The aim of this part of the work was to locate the strain along [11-20] under uniaxial stress for which the volume per atom of AlInO3 (R3c) equals 9.793 Å³ within a tolerance of 0.007 Å³. The calculations were carried out with LDA in GPAW 26.7.0. Since runs are possible only at -4.5, -3, -1.5 and 0 %, the answer is restricted to these values.

An initial calculation at 0 % yields 9.940 Å³. It is known that stretching a crystal usually gives it more volume. As the current result was too high, this pointed to −3 % as the next setting, and the run there gave 9.835 Å³. A straight line through the last two results reaches the target at about −4.2 %. The nearest available setting is −4.5 %, which gives 9.793 Å³. This value lies within the tolerance, so the search was complete after three runs.

The table below lists all of the runs described above in the order in which they were performed.

| strain (%) | volume per atom (Å³) |
|---|---|
| 0 | 9.940 |
| −3 | 9.835 |
| −4.5 | 9.793 |